Calculations with PBE in VASP 6.6.1 are used to track down the strain along [010] under uniaxial stress at which the volume per atom of CuAg5Sn2 (Pmm2) comes to 18.702 Å³, allowing a margin of 0.005 Å³. Because runs can only be performed at -1, -0.5, 0, +0.5 and +1 %, the question comes down to choosing among these settings.

The search begins at 0 %, where the result is 18.677 Å³. So far the result is too low. Physics offers a guide here: stretching a crystal usually gives it more volume. Following that hint, the next run uses +1 % and yields 18.726 Å³. A linear estimate from the last two runs points to roughly +0.51 %, so the next run uses the nearest available setting, +0.5 %, and yields 18.701 Å³. That is within the tolerance, so the search ends there, after three runs.